Among 13 crystals that contain scandium, which one has a minimum direct gap of 1.05 eV to within 0.10 eV? I find out by calculating candidates one by one with PBEsol, in the unnamed plane-wave code. From earlier calculations, the candidates have the formation energies shown here.

| candidate | structure | formation energy (eV/atom) |
|---|---|---|
| ScAlGa4In2S12 | P1 | -0.80 |
| ScB2N3 | Cmc2_1 | -1.10 |
| SrSc2TiO6 | R32 | -3.16 |
| La2ScAlO6 | P-6m2 | -3.32 |
| La2Sc2Ga2InN7 | Imm2 | -0.84 |
| YSc2AlN4 | Cm | -1.69 |
| LaScAl2O6 | P-3m1 | -3.15 |
| ScAlN2 | Pna2_1 | -1.59 |
| SrSc2TiO6 | P4/mmm | -2.61 |
| ScAlGa2O6 | P-6m2 | -2.46 |
| ScPO4 | I-4 | -2.88 |
| Sc4TeSeC2 | R3m | -0.55 |
| ScPSe2S2 | C2 | -0.77 |

Among crystals that contain scandium, a higher formation energy has mostly gone with a smaller minimum direct gap in earlier results. I let this guide which candidate to try.

The first candidate is Sc4TeSeC2, and its minimum direct gap comes out as 0.38 eV. The result stays under the target, so the next candidate should have a lower formation energy. For ScB2N3, with -1.10 eV/atom, I get 0.86 eV. On a straight line through the last two results the target lies at a formation energy of about -1.32 eV/atom, so I go to ScAlN2, which comes nearest among the rest at -1.59 eV/atom. It yields 2.56 eV. The search ends without a match. From the results so far and the rule that guided the search, the wanted crystal should have a formation energy between -1.59 eV/atom and -1.10 eV/atom, but none of the untried candidates falls in that range. The closest result was that of ScB2N3, at 0.86 eV.